## Finding the biaxial strain in the (100) plane that gives GeSnSe4 (P2/m) its wanted strain normal to the plane

The task: find the biaxial strain in the (100) plane that gives GeSnSe4 (P2/m) a strain normal to the plane of -3.0 %, within 0.5 %. We use PBE+D3(BJ) in VASP. Only the settings -3, -1.5, +1.5 and +3 % are available for a run, and the search stays within them.

The first run, at -1.5 %, gives 2.1 %.

The current result is too high. Since a crystal that is stretched in a plane usually gets thinner across it, the next run moves to +1.5 %, which gives -2.7 %. This meets the target of -3.0 % within the tolerance, after two runs in total.